Calculations with PBE in VASP are used to track down the biaxial strain in the (0001) plane at which the Fermi velocity of CoNiCu2 (P3m1) comes to 3.25 ×10⁵ m/s, allowing a margin of 0.01 ×10⁵ m/s. Runs are available at -3, -2, -1 and 0 % and at no other settings.

At 0 %, the opening run comes out at 3.06 ×10⁵ m/s. The search began at the edge of the range, where the result turned out too low. That narrowed the options to settings on one side only, and the following run, with -1 %, gives 3.12 ×10⁵ m/s. Fitting a straight line to the last two points puts the target near -3.2 %. At -3 %, the nearest setting available, the result is 3.25 ×10⁵ m/s. This is within the tolerance of the target value, so no further runs are needed.

Gathered in one place, the runs look like this, listed from first to last.

| strain (%) | mean Fermi velocity (×10⁵ m/s) |
|---|---|
| 0 | 3.06 |
| -1 | 3.12 |
| -3 | 3.25 |